Using the unnamed code with PBEsol, we search for the pressure that brings the mean nearest-neighbour distance of Ni3Ir5Ge4 (Pmm2) to 2.438 Å within 0.001 Å. Calculations are available only at 0, 2, 4 and 6 GPa.

We start at 0 GPa and obtain 2.451 Å.

The value obtained so far is too high. It is known that pressure usually brings the atoms closer together, so the search moves to 4 GPa and obtains 2.438 Å.

The search ends at 4 GPa, where the result of 2.438 Å matches 2.438 Å within tolerance, after two runs.